At which share of La replaced by Bi does the volume per atom of LaInO3 (Pnma) reach 13.95 Å³, within 0.02 Å³? We answer this with r2SCAN calculations in VASP 6.6.1. We can only run the calculation at the following settings: 0, 25, 50, 75 and 100 %.

At 25 %, the starting point, the result is 14.05 Å³. That is too high, and from a single run we cannot tell which way to go. A second run at 75 % gives 13.88 Å³. A linear estimate from the last two runs puts the target near 54 %. We run at 50 %, the closest available setting, and get 13.95 Å³. With this, we are within the tolerance of the target, and no further runs are needed.